Among 14 films with (010) faces, one is sought whose ionisation energy is 5.21 eV, within 0.07 eV. Each candidate is calculated in turn, using PBE in the unnamed plane-wave code.

Below, the band gap of each candidate is given. All values stem from earlier calculations.

<table>
<tr><th>candidate</th><th>crystal structure</th><th>film</th><th>band gap (eV)</th></tr>
<tr><td>Al2InAs3(010)</td><td>Imm2</td><td>18.7 Å</td><td>0.9</td></tr>
<tr><td>AlBN2(010)</td><td>Pmc2_1</td><td>15.1 Å</td><td>2.1</td></tr>
<tr><td>BiSeCl(010)</td><td>Pnma</td><td>8.3 Å</td><td>2.1</td></tr>
<tr><td>AlGaIn2P4(010)</td><td>Cm</td><td>10.1 Å</td><td>1.2</td></tr>
<tr><td>Ga3InN4(010)</td><td>Cm</td><td>8.3 Å</td><td>1.0</td></tr>
<tr><td>HfO2(010)</td><td>P2_1/c</td><td>7.8 Å</td><td>1.9</td></tr>
<tr><td>Cd2SiO4(010)</td><td>Pbam</td><td>14.6 Å</td><td>0.6</td></tr>
<tr><td>Cu2GeS3(010)</td><td>Cc</td><td>11.3 Å</td><td>0.4</td></tr>
<tr><td>MgGeP2(010)</td><td>Pna2_1</td><td>16.3 Å</td><td>1.4</td></tr>
<tr><td>SiGe2Sn3C6(010)</td><td>Cm</td><td>15.3 Å</td><td>0.5</td></tr>
<tr><td>Zn2Cd2Hg2Te3Se3(010)</td><td>–</td><td>9 Å, Se at the surface</td><td>0.8</td></tr>
<tr><td>In4As2PN(010)</td><td>Cm</td><td>8.3 Å</td><td>0.8</td></tr>
<tr><td>TaNO(010)</td><td>P2_1/c</td><td>10.1 Å</td><td>0.7</td></tr>
<tr><td>Mg3Zn4Cd2O9(010)</td><td>–</td><td>15 Å, Cd at the surface</td><td>0.9</td></tr>
</table>

The choice is guided by earlier results. For films with (010) faces, those with a larger band gap mostly show a higher ionisation energy.

The first candidate is SiGe2Sn3C6(010). Its ionisation energy comes out as 4.98 eV. This falls short of the target. The next crystal, TaNO(010), has a larger band gap of 0.7 eV. Its result is 3.25 eV. The result for TaNO(010) moved away from the target. This goes against the rule of thumb. So the band gap is not all that counts. The search goes on. Since the value is too low, we picked AlBN2(010), which has a larger band gap of 2.1 eV. The result is 5.22 eV. This crystal fits. Three runs were made in all.